# Dependence of the volume per atom of Co3Ni3Pt2 (Pm) on strain along [010] under uniaxial stress

We sought the strain along [010] under uniaxial stress at which the volume per atom of Co3Ni3Pt2 (Pm) reaches 12.05 Å³ within 0.01 Å³, using EAM calculations in LAMMPS. Calculations are available only at the following settings: 0, +1.5, +3 and +4.5 %.

The first setting, 0 %, gives a value of 11.96 Å³. Because stretching a crystal usually gives it more volume, a value that is too low indicates on which side the target lies. The next run was therefore made at +3 % and yielded 12.05 Å³. The tolerance is thus satisfied, and the search terminates after two runs.